I looked for the share of Si replaced by Ge at which the lattice parameter a of PtSi (Pnma) reaches 5.707 Å, within 0.008 Å, by calculating it with PBEsol in the unnamed code. Only 0, 25, 50, 75 and 100 % can be used as settings.

At 0 %, the first calculation yields 5.585 Å. The value from the first run, taken at an end of the range, was too low. The settings left to try all lie on the same side of it. Of these, 25 % is next, with a result of 5.629 Å.

A linear estimate from the last two points gives about 69 %, so I chose the nearest available setting, 75 %. This yields 5.710 Å. That is close enough to the target of 5.707 Å, and no further runs were needed.